In this example we search among 8 crystals of the CdI2 type. The goal is a maximum atomic spin moment of 1.55 μB, within 0.04 μB. We run PBEsol calculations in Quantum ESPRESSO, one candidate after another. Before we start, let us look at what is known. Earlier calculations provide the mean nearest-neighbour distance of each candidate. The table lists them.

```json
[
  {"candidate": "NiPt2", "mean nearest-neighbour distance (Å)": 2.578},
  {"candidate": "FeCo2", "mean nearest-neighbour distance (Å)": 2.443},
  {"candidate": "CoIr2", "mean nearest-neighbour distance (Å)": 2.562},
  {"candidate": "Co2Ru", "mean nearest-neighbour distance (Å)": 2.472},
  {"candidate": "Ni2Pt", "mean nearest-neighbour distance (Å)": 2.485},
  {"candidate": "Ni2Pd", "mean nearest-neighbour distance (Å)": 2.474},
  {"candidate": "Co2Cu", "mean nearest-neighbour distance (Å)": 2.412},
  {"candidate": "Co2Ni", "mean nearest-neighbour distance (Å)": 2.427}
]
```

Here is a useful pattern from earlier results. Among crystals of the CdI2 type, the maximum atomic spin moment is mostly smaller when the mean nearest-neighbour distance is larger. This guides the search.

The search starts at Co2Ni. There the maximum atomic spin moment is 1.69 μB.

The target is lower than this. We move to a crystal with a larger mean nearest-neighbour distance. That is FeCo2, at 2.443 Å. The result is 2.39 μB.

The result for FeCo2 moved away from the target. This goes against the rule of thumb. So the mean nearest-neighbour distance is not all that counts. We continue the search. Being above the target, the result points to a crystal with a larger mean nearest-neighbour distance. For CoIr2, with 2.562 Å, the calculation gives 1.56 μB.

That is a match. The crystal meets the target of 1.55 μB, and the search ends after three runs.